### Search over thickness of a film with (0001) faces for a target ionisation energy of MgSnO3 (R-3)

Calculations with VASP at the PBE level are used to find the thickness of a film with (0001) faces at which MgSnO3 (R-3) has an ionisation energy of 6.098 eV ± 0.005 eV. Runs exist for 4.8, 9.5, 14.3 and 19 Å only. Other settings are not covered.

Starting value: 5.606 eV at 4.8 Å.

The search started at an end of the setting range. That run gave a value below the target, so the remaining candidates all lie on one side of it. 9.5 Å is next and gives 6.100 eV.

This value meets the target within the tolerance, and the search is finished after two runs.